This search finds the biaxial strain in the (001) plane for which the minimum direct gap of TaAlO4 (I-4m2) equals 4.961 eV within 0.007 eV. Calculations: PBE0@PBE, GPAW 26.7.0. Geometries were taken from an earlier relaxation with PBE. The available settings are -3, -2, -1 and 0 %. No other settings can be run.

A first calculation at 0 % returns 5.057 eV. After a first run at the end of the range that came out too high, only one direction is left. -1 % gives 5.007 eV. A straight line through the last two points gives about -1.9 %. The nearest available setting is -2 %. It yields 4.961 eV. That matches 4.961 eV within the tolerance, and the search is done.